### Tuning the volume per atom of CoNiSiGe (P2_1) through the biaxial strain in the (001) plane

To find out at which biaxial strain in the (001) plane the volume per atom of CoNiSiGe (P2_1) equals 11.52 Å³ to within 0.02 Å³, a series of PBEsol calculations was run in VASP 6.6.1. Only the settings -2, -1, 0, +1 and +2 % were available for the runs.

The first run, at -1 %, gives 11.41 Å³.

It is known that stretching a crystal usually gives it more volume. As the current value was too low, this pointed towards +1 %, and that run returned 11.63 Å³.

Drawing a straight line through the last two results, the target would be reached at about 0.0 %. The closest setting available is 0 %, and it gives 11.51 Å³.

That is within the tolerance, so this run concluded the search.